We look for the biaxial strain in the (0001) plane at which ZnSiN2 (R-3m) has a minimum direct gap of 3.68 eV. A deviation of up to 0.02 eV is accepted. Each run is an rSCAN calculation with GPAW. We did not relax the structures again here. They had already been relaxed with PBE. The list of possible settings is fixed: -3, -2, -1 and 0 %. Runs at other settings are not possible.

We start at -2 %. The result is 3.54 eV. The value is below the target. To find the direction, a second run is made at 0 %. The result is 3.25 eV. Drawing a straight line through the last two results gives about -3.0 %. The next run is at -3 %, the nearest option. The result is 3.68 eV. That is close enough to 3.68 eV. We stop after three runs.

Below is a record of each run. The first row is the first run made.

| strain (%) | minimum direct gap (eV) |
|---|---|
| -2 | 3.54 |
| 0 | 3.25 |
| -3 | 3.68 |